The task is to find the pressure at which WSe2 (P6_3/mmc) has a lattice parameter a of 3.2626 Å, to within 0.0010 Å. The calculations use PBE+D3(BJ) in the unnamed plane-wave code. The data set covers the settings 0, 0.5, 1, 1.5 and 2 GPa and no others.

We begin at 0 GPa, where the calculation gives 3.2790 Å.

Because pressure usually shortens the lattice parameters, a result that is too high tells us which side to search on. The next run uses 1 GPa and gives 3.2680 Å.

From the last two runs, a linear estimate places the target at roughly 1.49 GPa. The next run is at 1.5 GPa, the closest available setting, and yields 3.2627 Å.

The value is within the tolerance, which completes the search after three runs.